Dependence of the density of LuNbO4 (P-4m2) on pressure

The pressure is varied until the calculated density of LuNbO4 (P-4m2) comes within 0.04 g/cm³ of 8.54 g/cm³. All runs use PBEsol in ABINIT. Calculations can be carried out only at the following settings: 0, 5, 10 and 20 GPa.

The initial run is made at 0 GPa and gives 8.15 g/cm³.
At this stage the result was too low. It is known that pressure raises the density. Accordingly, the search moved to 5 GPa, where the calculated value was 8.37 g/cm³.
A linear estimate from the last two runs places the target near 8.9 GPa. The closest available setting is 10 GPa, which gives 8.56 g/cm³.
As this is within the tolerance of the target value, no further runs were made. The search required three runs.